AlAs (wurtzite): setting the surface energy through the choice of thickness of a film with (11-20) faces

The aim was a surface energy of 0.637 J/m² for AlAs (wurtzite), to within 0.002 J/m², by adjusting the thickness of a film with (11-20) faces. The calculations used PBE in GPAW. No settings other than 4, 8.1, 12.1 and 16.2 Å can be used for the runs.

At 8.1 Å, the calculation gives 0.630 J/m². Too low, but with only one run the direction is unknown. A run at 12.1 Å gave 0.638 J/m². The result is within the tolerance, which ends the search after two runs.